Which of 12 films that contain zinc has a surface energy of 0.94 J/m², within 0.04 J/m²? You calculate the surface energy for one candidate at a time with SevenNet-0 in SevenNet. We start from known values. The next table gives the mean nearest-neighbour distance of each candidate from earlier work.

| candidate | crystal structure | film | mean nearest-neighbour distance (Å) |
|---|---|---|---|
| ZnSiN2(11-20) | R3m | 7.7 Å | 1.7730 |
| ZnF2(001) | rutile | 4.7 Å | 1.9049 |
| Zn5Te4Se(11-20) | R3m | 6.4 Å | 2.5674 |
| ZnCoSO(11-20) | P3m1 | 6.9 Å | 2.0046 |
| MgZn4S5(11-20) | R3m | 3.9 Å | 2.2862 |
| ZnGaNi2(110) | P4/mmm | 10.1 Å | 2.4719 |
| ZnGeO3(100) | Pnma | 7.6 Å | 1.8852 |
| ZnCo3Si5(11-20) | P3m1 | 3.8 Å | 2.2876 |
| ZnSb2O6(001) | P4_2/mnm | 9.3 Å | 1.9618 |
| ZnAsS(010) | Pnma | 5.5 Å | 2.3254 |
| MgZnSe2(11-20) | R3m | 8.3 Å | 2.4666 |
| Zn2CrTe3(010) | Imm2 | 6.6 Å | 2.6376 |

We pick candidates with a simple rule that holds for films that contain zinc: a larger mean nearest-neighbour distance usually comes with a lower surface energy. Zn5Te4Se(11-20) comes first, with a surface energy of 0.23 J/m². The value is too low. Next is ZnCoSO(11-20), whose mean nearest-neighbour distance of 2.0046 Å is smaller, and the result is 0.32 J/m². Since the value falls short of the target, ZnSiN2(11-20) comes next, with a smaller mean nearest-neighbour distance of 1.7730 Å. It gives 0.95 J/m². That matches the target of 0.94 J/m², and the search ends after three runs.